Finding a crystal with a wanted density of states near the Fermi level among sheets that contain tungsten

Which of 11 sheets that contain tungsten has a density of states near the Fermi level of 0.81 states/eV per atom, within 0.02 states/eV per atom? To find out, I calculated the density of states near the Fermi level of the candidates one at a time with PBE in CP2K.

The following table gives the mean nearest-neighbour distance of the candidates, taken from earlier calculations.

```
candidate  mean nearest-neighbour distance (Å)
NbW2SeS5                                2.4372
TiWTe4                                  2.7661
W2SnSeS5                                2.4517
WTeSe6                                  2.4969
ReWSeS3                                 2.4188
NbW3S8                                  2.4211
TaW2SeS5                                2.4380
NbWO4                                   2.0318
PtWSe4                                  2.5532
HfWTe4                                  2.8050
PtWS4                                   2.3751
```

The search was guided by a trend seen in earlier results for sheets that contain tungsten, namely that a larger mean nearest-neighbour distance mostly comes with a higher density of states near the Fermi level.

The search began with WTeSe6, which gave 0.61 states/eV per atom.

To bring the value up, the next crystal needed a larger mean nearest-neighbour distance. I took TiWTe4, with 2.7661 Å, and the result was 0.81 states/eV per atom.

This crystal is therefore the one sought, found after two runs.